Share of Te replaced by Se as a control on the band gap of CaTe (rock salt)

The target is a band gap of 1.332 eV for CaTe (rock salt), within 0.030 eV. We calculate with PBEsol in VASP to locate the share of Te replaced by Se that gives it. Runs are available at 0, 25, 50, 75 and 100 % and at no other setting.

The search begins at 100 %, which gives 1.875 eV. With the first run at an end setting already too high, the search continues in the one direction left open. It tries 50 % and obtains 1.536 eV. Drawing a straight line through the last two results places the target near 20 %. We take 25 %, the nearest setting we can use, and obtain 1.455 eV. The step helps but not enough. A run further on, at 0 %, returns 1.350 eV. The result lies within the tolerance, which ends the search after four runs.